Strain along [11-20] under uniaxial stress and the mean nearest-neighbour distance of Ba10Br4N5Cl (R-3m)

The aim is to find the strain along [11-20] under uniaxial stress at which Ba10Br4N5Cl (R-3m) has a mean nearest-neighbour distance of 2.9271 Å within 0.0020 Å, using PBEsol calculations in VASP. Runs are available only at 0, +0.75, +1.5 and +2.25 %.

We begin at 0 % and obtain 2.9402 Å. A run at one limit of the range gave a value that is too high. The search can only move inward from there. Next comes +1.5 %, with a result of 2.9240 Å. With the target bracketed by 0 % and +1.5 %, the setting +0.75 % between them comes next. It yields 2.9320 Å. The search ends without a match. Results for +0.75 % and +1.5 %, adjacent settings, lie on either side of 2.9271 Å, both outside the tolerance. The nearest is +1.5 % at 2.9240 Å. Interpolating linearly gives about +1.21 %.